This search covers 12 crystals that contain lithium. The target is a shear modulus of 57 GPa, with a tolerance of 2 GPa, and I calculate the candidates singly with MACE-MPA-0 in MACE.

The table below gives the volume per atom of each candidate, as known from earlier calculations.

```
candidate     structure  volume per atom (Å³)
Li3Ni2SbO6         C2/c                 9.976
Li4H3IO3         P2_1/m                14.408
KLiBi2O6             R3                14.367
LiInS2             R-3m                19.017
LiCrAsBr           P3m1                19.743
LiAg2       cubic Laves                20.304
LiTiO2             R-3m                 9.376
LiAgB2O4            I-4                 8.859
RbLiSO4            P6_3                15.803
NaLiBi2O6          Cmmm                13.715
Li2NbFe3O8         R-3m                11.576
NaLiAl2O4        C222_1                12.049
```

For crystals that contain lithium, the shear modulus is mostly lower where the volume per atom is larger, according to earlier results. This guided my choice.

I started with LiAg2. Its shear modulus comes out as 21 GPa. Since the result is too low, I moved to NaLiBi2O6, whose volume per atom is smaller at 13.715 Å³. The result is 45 GPa. A straight line through the last two results puts the target at a volume per atom of about 10.421 Å³. Of the remaining candidates, Li3Ni2SbO6 comes nearest (9.976 Å³), and it gives 57 GPa. This crystal is the one that matches the target of 57 GPa, so the search is complete.